**Determination of the biaxial strain in the (0001) plane that gives ZnSiN2 (R3m) a prescribed band gap**

This entry determines the biaxial strain in the (0001) plane at which ZnSiN2 (R3m) attains a band gap of 1.09 eV, within a tolerance of 0.01 eV. The calculations use r2SCAN+rVV10 and were run in VASP 6.6.1. All structures used here were first relaxed with PBE+D3(BJ). Only the settings -0.8, 0, +0.8 and +1.6 % are accessible to calculation.

The initial run is made at 0 %. It gives 1.05 eV. This is too low. Since a single run does not show in which direction to proceed, a second run is made at +0.8 %. It gives 0.97 eV. Since the result departed further from the target, the setting is moved the other way, to -0.8 %, which yields 1.12 eV. The target of 1.09 eV lies between the results for the neighbouring settings -0.8 % and 0 %, but neither result is within the tolerance. The closer of the two is -0.8 %, with 1.12 eV. A straight line between the two results reaches the target at about -0.46 %.